The aim is to find the biaxial strain in the (0001) plane that brings the density of SiGeN2 (R3m) to 4.142 g/cm³ within 0.001 g/cm³. We calculate this with MACE-MPA-0+D3(BJ) in MACE 0.3.16. We compute this quantity only at -2, -1, 0, +1 and +2 %.

At 0 %, the calculation yields 4.106 g/cm³. So far the value is too low. The known trend that stretching a crystal usually lowers its density points toward −2 %, and the run there produces 4.145 g/cm³.

The runs at −2 % and 0 % enclose the target. A run at −1 %, in between, gives 4.142 g/cm³. The result meets the tolerance, and no further runs are needed.

The complete set of runs, in the order we ran them, is as follows.

```
strain (%)  density (g/cm³)
0                     4.106
−2                    4.145
−1                    4.142
```